Calculations with PET-OMat-S in UPET are used to find the strain along [001] under uniaxial stress at which W2Pb6Br3ClO10 (Amm2) attains a density of 7.63 g/cm³, to within 0.01 g/cm³. Calculations are available only at the settings -1, 0, +1 and +2 %.

The first run, at 0 %, gives 7.67 g/cm³. Physical reasoning fixes the next step. The present value is too high, and stretching a crystal usually lowers its density, so the search continues with +1 %, giving 7.63 g/cm³. This is within the tolerance, and the search ends after two runs.